This section describes a search for the strain along [1-100] under uniaxial stress at which the calculated transverse strain of Al2PN (P3m1) equals -0.291 % within 0.060 %. All runs used PBE as implemented in VASP 6.6.1. Runs are available at -2.4, -1.2, +1.2 and +2.4 % and at no other settings.

The initial setting of -2.4 % results in 0.659 %. The current value is too high. As a crystal that is stretched in one direction usually shrinks across it, the appropriate next setting is -1.2 %, and this yields 0.294 %. From the last two runs, a linear estimate puts the target at approximately +0.7 %. At +1.2 %, the closest available setting, the value is -0.286 %. This lies within the tolerance, and the search ends here.